The question here is which of 13 crystals of space group Cm that contain tin has a density of 8.1 g/cm³, within 0.2 g/cm³. The density was calculated with MACE-MPA-0 in MACE 0.3.16, for one candidate at a time.

The table below lists the mean atomic mass of each candidate, which is already known.

| candidate | mean atomic mass (u) |
|---|---|
| In3CuAu2Sn6 | 126.18 |
| Ga2Cd3SnO8 | 51.67 |
| Si2SnC2 | 39.78 |
| HfSnS4 | 70.91 |
| MgZn6SnO8 | 41.46 |
| Si5GeSn2 | 56.31 |
| Cu2AuSn3 | 113.37 |
| Si3Sn3Pb4 | 126.92 |
| Sn2Pb3SeS4 | 106.62 |
| Si8GeSn2C5 | 37.17 |
| Si2Ge4Sn3C | 71.48 |
| Si4Ge7Sn | 61.62 |
| V4GeSn3 | 79.07 |

Earlier results for crystals of space group Cm that contain tin show that those with a higher mean atomic mass mostly have a higher density. We use this to guide the choice of candidates.

The search begins with MgZn6SnO8. Its density is 5.2 g/cm³.

Too low a value calls for a higher mean atomic mass. The next candidate is Sn2Pb3SeS4, at 106.62 u, and it gives 6.6 g/cm³.

Since the result is too low, we moved to a higher mean atomic mass and calculated In3CuAu2Sn6 (126.18 u), obtaining 8.0 g/cm³.

With this result, the crystal is identified after three runs.